Na3Y3Se5S (Cm): setting the volume per atom by pressure

This brief seeks the pressure that brings the volume per atom of Na3Y3Se5S (Cm) to 22.561 Å³ within 0.090 Å³, using PBEsol in the unnamed code. No settings other than 0, 1, 2 and 4 GPa are available for calculation.

The first run, at 0 GPa, gives 24.445 Å³. Current value: too high. As pressure lowers the volume per atom, the search turns to 2 GPa, which returns 23.397 Å³. From the last two runs, a linear estimate places the target at roughly 3.6 GPa. The run at 4 GPa, the nearest setting, yields 22.557 Å³. That meets the target of 22.561 Å³ within the tolerance, and the search stops after three runs.